# Searching crystals that contain nitrogen for a target transverse speed of sound

Among 10 crystals that contain nitrogen, which one has a transverse speed of sound of 4.7 km/s, within 0.1 km/s? We calculate the transverse speed of sound one candidate at a time with PET-OMat-S in UPET. The earlier calculations give us the volume per atom of every candidate, as the table shows:

| candidate | structure | volume per atom (Å³) |
|---|---|---|
| YSc2In3N6 | Cm | 12.84 |
| V3Cr2N5 | C2/m | 8.76 |
| Hf5NbN6 | P2/m | 11.57 |
| Ti4NbCrN6 | P-3m1 | 9.70 |
| Nb3CN2 | I4/mmm | 11.26 |
| TaCrN2 | P3m1 | 11.97 |
| AlMoN2 | P3m1 | 11.31 |
| Y2PN | P4/mmm | 19.08 |
| WMoN2 | P4/mmm | 10.35 |
| HfNb3N4 | C2/m | 11.11 |

Among earlier results for crystals that contain nitrogen, those with a larger volume per atom mostly have a lower transverse speed of sound, so that is what guides the choice here. The first calculation is for Nb3CN2, and the result is 4.2 km/s. Since that is too low, Ti4NbCrN6, with a smaller volume per atom of 9.70 Å³, is next. Result: 4.7 km/s. This is the one we wanted, and the search ends after two runs.